### Finding the thickness of a film with (10-10) faces at which LiGaS2 (P-3m1) reaches the wanted band gap

Using HSE06@PBE in GPAW, I looked for the thickness of a film with (10-10) faces that brings the band gap of LiGaS2 (P-3m1) to 2.44 eV, to within 0.01 eV. The structures used here come from an earlier relaxation with PBEsol, not with the method used for these values. I should say that runs are possible at 9.2, 12.2, 15.3 and 18.3 Å and at nothing in between.

The first setting tried was 15.3 Å, and it gave 2.27 eV. This is below the target, but a single run doesn't show which way to move. A second run at 18.3 Å gave 2.24 eV. Since the last step took the result further from the target, the next run was at 12.2 Å, in the opposite direction. It gave 2.33 eV. Since the last step helped but didn't go far enough, I continued to 9.2 Å. The result was 2.44 eV. That meets the target within the tolerance, so there was no need to go further. In all, the search used four runs.